**Determination of the strain along [1-100] under uniaxial stress at which GaInAsN (P3m1) attains a specified Fermi velocity**

At which strain along [1-100] under uniaxial stress does the Fermi velocity of GaInAsN (P3m1) come to 3.937 ×10⁵ m/s, to within 0.020 ×10⁵ m/s? This is answered here by PBEsol calculations using VASP 6.6.1. Only the settings 0, +1.2, +2.4 and +3.6 % can be used for runs.

The initial run is carried out at 0 % and gives 4.482 ×10⁵ m/s.

At the outermost setting used in the first run, the value came out too high, which leaves only the settings on one side. Of these, +1.2 % is taken next and gives 4.214 ×10⁵ m/s.

A straight line through the last two runs reaches the target at about +2.4 %. The nearest available setting, +2.4 %, gives 4.001 ×10⁵ m/s.

The change was in the right direction but too small. A run further on, at +3.6 %, gives 3.949 ×10⁵ m/s.

Agreement with the target within the tolerance is reached, and the search is closed, four runs having been made.